### On the pressure required for a chosen density in InCd2SbO2 (I4/mmm)

The aim is to find the pressure that brings the density of InCd2SbO2 (I4/mmm) to 7.736 g/cm³ with a tolerance of 0.040 g/cm³. Calculations are carried out at the PBEsol level in VASP 6.6.1. The settings considered here are limited to 0, 2.5, 5 and 7.5 GPa.

An initial run at 0 GPa yields 7.411 g/cm³. The result to date is too low. It is established that pressure raises the density, so the search continues with 5 GPa, for which a value of 7.804 g/cm³ is obtained.

As the target is enclosed by the runs at 0 GPa and 5 GPa, we proceed to 2.5 GPa, between them, and obtain 7.615 g/cm³. The target of 7.736 g/cm³ lies between the results for the adjacent settings 2.5 GPa and 5 GPa, yet neither falls within the tolerance. The closer of the two is 5 GPa, at 7.804 g/cm³, and linear interpolation places the target at approximately 4.1 GPa.